Using GPAW with PBEsol, we searched for the biaxial strain in the (001) plane that brought the volume per atom of AlInPt (half-Heusler) to 19.777 Å³, within a tolerance of 0.030 Å³. Only the settings 0, +1.2, +2.4 and +3.6 % were available for the calculations.

The starting point was 0 %, with a result of 19.412 Å³.

The next step followed from the fact that stretching a crystal usually gives it more volume. Given that the value so far was too low, +2.4 % was evaluated and produced 19.770 Å³. With this value within the tolerance, the search ended.